I looked for the pressure at which the mean nearest-neighbour distance of GeSnN2 (R-3m) hits 2.2774 Å (tolerance 0.0010 Å), using r2SCAN in the unnamed code. Runs are only available at 0, 2.5, 5 and 7.5 GPa.

The first run, at 0 GPa, gives 2.2973 Å.

The value is too high, and since pressure usually brings the atoms closer together, the next run uses 2.5 GPa. It gives 2.2871 Å.

The last two runs, joined by a straight line, put the target near 4.9 GPa. The closest available, 5 GPa, gives 2.2776 Å.

That is within the tolerance, so the search stops here.